At which strain along [0001] under uniaxial stress does Ti7CN6 (R-3m) have a volume per atom of 9.559 Å³? Tolerance 0.010 Å³. Runs use PBE in VASP 6.6.1. We can compute at -2.4, -1.2, 0, +1.2 and +2.4 % and at no other settings.

First calculation at 0 % gives 9.675 Å³. So far the value is too high. We know that stretching a crystal usually gives it more volume. That points to -1.2 %, which gives 9.617 Å³. From a straight line through the last two results: about -2.4 %. Nearest setting, -2.4 %, gives 9.560 Å³. That is within the tolerance. We stop here.

Table of runs, in order:

```
strain (%)  volume per atom (Å³)
0                          9.675
-1.2                       9.617
-2.4                       9.560
```